**Substitution energy among zinc-doped crystals**

We look among 9 zinc-doped crystals for one with a substitution energy of 0.8 eV, within 0.1 eV. Each candidate is calculated separately with PBEsol in VASP 6.6.1. The table below lists the change in volume per atom for each candidate, taken from earlier calculations.

```
candidate   crystal structure                      defect  change in volume (%)
Co2NiSi6                P-3m1  Zn-doped, cell of 36 atoms                  1.67
AlGaIn2O6                  Cm  Zn-doped, cell of 30 atoms                  1.12
Be4GaRe                 F-43m  Zn-doped, cell of 24 atoms                 -0.25
GaIn5N6                  P31m  Zn-doped, cell of 36 atoms                 -1.31
AlGa3In4N8               P3m1  Zn-doped, cell of 48 atoms                 -1.33
Zr2InN               P6_3/mmc  Zn-doped, cell of 32 atoms                 -0.67
Co2Cu                   P-3m1  Zn-doped, cell of 27 atoms                  0.71
AlFe3                   Fm-3m  Zn-doped, cell of 32 atoms                  0.12
Al2SiO5                   P-1  Zn-doped, cell of 32 atoms                  1.86
```

Previous results for zinc-doped crystals indicate that the substitution energy is mostly higher when the change in volume per atom is larger. That helps us choose among the candidates.

The first candidate is Zn-doped GaIn5N6, and its substitution energy comes out as 1.4 eV.

The value exceeds the target. Next is Zn-doped AlGa3In4N8, with a smaller change in volume per atom, namely -1.33 %. The calculation gives 0.8 eV.

This is the crystal that meets the target of 0.8 eV, so the search is complete.